### Searching crystals of three elements for a given reflectance at 589 nm

The question is which of 12 crystals of three elements has a reflectance at 589 nm of 18.4 %, within 3.0 %. The reflectance at 589 nm is calculated for one candidate at a time with TASK in VASP. Before these calculations, the structures had been relaxed with a different method, r2SCAN.

Earlier calculations give the band gap for every candidate, listed below.

```
candidate,band gap (eV)
TiPbSe3 (cubic perovskite),0.00
Ba3PdO4 (I4/mmm),2.49
Si3Sn3N8 (Pm),2.64
BaNbO3 (cubic perovskite),0.00
W3MoO12 (I4mm),1.03
CaNbO3 (R-3c),0.00
BaSnO3 (cubic perovskite),2.25
Mn3MoO6 (R-3),0.54
Si3Sn3P8 (Pm),0.00
Mn3TeO6 (R-3),1.43
SrNbO3 (R-3c),0.00
PbTiO3 (cubic perovskite),2.41
```

Earlier results show that, for crystals of three elements, those with a larger band gap mostly have a lower reflectance at 589 nm. The choice of candidates follows this.

The first candidate, SrNbO3, gives 79.2 %. The value is above the target. A crystal with a larger band gap is needed, so I took Si3Sn3N8 (band gap of 2.64 eV), and it gives 12.7 %. A linear estimate based on the last two results points to a band gap of around 2.41 eV. I took PbTiO3, whose band gap of 2.41 eV is closest, and got 20.8 %. This crystal matches the target within tolerance, which ends the search.